## The thickness of a film with (111) faces that gives Cu2O (Pn-3m) a chosen minimum direct gap

At which thickness of a film with (111) faces does the minimum direct gap of Cu2O (Pn-3m) reach 0.44 eV? A deviation of 0.02 eV is allowed. The runs use PBE in GPAW. The settings at which a calculation may be performed are restricted to 5, 7.5, 10 and 12.5 Å.

Start at 7.5 Å. The result is 0.54 eV. The value is too high. With one run, the direction is open. A second run at 5 Å yields 0.77 eV. Wrong direction. The next setting is 10 Å, on the opposite side. Its result is 0.49 eV. The result came closer to the target. The next run moves further, to 12.5 Å. It yields 0.43 eV. The target is met within the tolerance. That ends the search after four runs.